# Al5Ga2As7 (C2): the biaxial strain in the (100) plane that gives a wanted in-plane stress

At which biaxial strain in the (100) plane does the in-plane stress of Al5Ga2As7 (C2) reach -1.523 GPa, within 0.300 GPa? Calculations with GFN1-xTB in tblite answer this. The calculations are limited to -3, -1.5, +1.5 and +3 %.

At +3 %, the starting value is 2.376 GPa.

-1.5 % is run next, because the value is too high and more stretching needs more tensile stress. It gives -1.420 GPa.

That matches -1.523 GPa within tolerance, so the search stops here, after two runs.